Finding a target mean nearest-neighbour distance among crystals that contain tin

Which of 8 crystals that contain tin has a mean nearest-neighbour distance of 2.90 Å, within 0.03 Å? The mean nearest-neighbour distance is calculated for one candidate at a time with PBEsol in VASP 6.6.1.

The mean atomic mass of each candidate is already known and is listed below.

```
candidate           mean atomic mass (u)
In4Ag2Sn (I4mm)                   113.39
Zn3CdSn2O8 (Pm)                    48.14
SiGe2Sn (R3m)                      73.01
Au5PdSn6 (P-3m1)                  150.29
HfSnS4 (P-4m2)                     70.91
HfTiSnPbO6 (F-43m)                 64.83
NiAgPdSn (P4/nmm)                  97.92
ZrNbSn2O6 (R3m)                    51.75
```

In earlier results for crystals that contain tin, the mean nearest-neighbour distance is mostly larger when the mean atomic mass is higher. This is used to choose the next candidate.

Run 1 is SiGe2Sn. Its mean nearest-neighbour distance is 2.46 Å. This is too low, so the next candidate has a higher mean atomic mass: NiAgPdSn, with 97.92 u. It gives 2.67 Å. From the last two points, a linear estimate points to a mean atomic mass of roughly 125.20 u. In4Ag2Sn, with 113.39 u, is the nearest candidate left. Its result is 3.03 Å. After three runs, no match was found. The results so far and the rule that guided the search place the wanted mean atomic mass between 97.92 u and 113.39 u, and no untried candidate falls in that range. The closest result was that of In4Ag2Sn, at 3.03 Å.